**Finding a target ionisation energy among films that contain arsenic**

Among 9 films that contain arsenic, we look for one with an ionisation energy of 4.870 eV, within 0.080 eV. We calculate candidates one by one with r2SCAN in the unnamed code.

The table lists the mean nearest-neighbour distance of every candidate, taken from earlier calculations.

```json
[
  {"candidate": "Al2GaAsP2(010)", "crystal structure": "Imm2", "film": "3.9 Å", "mean nearest-neighbour distance (Å)": 2.305},
  {"candidate": "ZnInAsSe(11-20)", "crystal structure": "R3m", "film": "16.7 Å", "mean nearest-neighbour distance (Å)": 2.483},
  {"candidate": "Al4GaAsP4(11-20)", "crystal structure": "R3m", "film": "5.8 Å", "mean nearest-neighbour distance (Å)": 2.346},
  {"candidate": "Ga6Sb2AsP3(100)", "crystal structure": "C2", "film": "18.4 Å", "mean nearest-neighbour distance (Å)": 2.418},
  {"candidate": "Ga5Sb3As2(100)", "crystal structure": "Imm2", "film": "8.4 Å", "mean nearest-neighbour distance (Å)": 2.519},
  {"candidate": "La5As4P(010)", "crystal structure": "Immm", "film": "6.1 Å", "mean nearest-neighbour distance (Å)": 2.959},
  {"candidate": "Ga4BSb2As3(11-20)", "crystal structure": "R3m", "film": "4.0 Å", "mean nearest-neighbour distance (Å)": 2.339},
  {"candidate": "AlGa4As3P2(100)", "crystal structure": "I-4m2", "film": "5.9 Å", "mean nearest-neighbour distance (Å)": 2.386},
  {"candidate": "KHgAs(11-20)", "crystal structure": "P6_3/mmc", "film": "4.5 Å", "mean nearest-neighbour distance (Å)": 2.749}
]
```

Among films that contain arsenic, a larger mean nearest-neighbour distance mostly goes with a lower ionisation energy, according to earlier results. This guides our next pick.

1. First we calculate AlGa4As3P2(100), which gives an ionisation energy of 5.450 eV.
2. Too high. A larger mean nearest-neighbour distance should help, so we try Ga5Sb3As2(100) (2.519 Å) and get 4.912 eV.

The result lies within the tolerance of the target, which makes this the crystal we seek.